**Exercise: the biaxial strain in the (001) plane that gives La3Sc3Tl2C2 (P-4m2) a chosen density**

Exercise: at which biaxial strain in the (001) plane does the density of La3Sc3Tl2C2 (P-4m2) reach 7.12 g/cm³, within 0.03 g/cm³? Calculations with PET-OMat-S in UPET 0.3.1 answer this. Only the settings -3, -1.5, 0, +1.5 and +3 % can be used for runs.

A first run at +3 % yields 6.58 g/cm³. So far the result is too low, and stretching a crystal usually lowers its density. This points to 0 %, which gives 6.87 g/cm³. Drawing a straight line through the last two points puts the target near −2.6 %. We run the nearest setting, −3 %, and get 7.14 g/cm³. This is within the tolerance, and the search stops here, after three runs.